The task is to find the biaxial strain in the (110) plane at which AlSb (zinc blende) has an in-plane stress of 0.85 GPa, within 0.20 GPa. The calculations are carried out with PBEsol in the unnamed plane-wave code. The set of available settings is limited to -1.5, -0.75, +0.75 and +1.5 %.

The first run, at +1.5 %, gives 1.59 GPa. At this stage the value is too high. We know that more stretching needs more tensile stress, so we move to +0.75 % and obtain 0.81 GPa. As this falls within the tolerance, we stop the search, having made two runs in total. For exactly 0.85 GPa, interpolation between the runs gives about +0.788 %.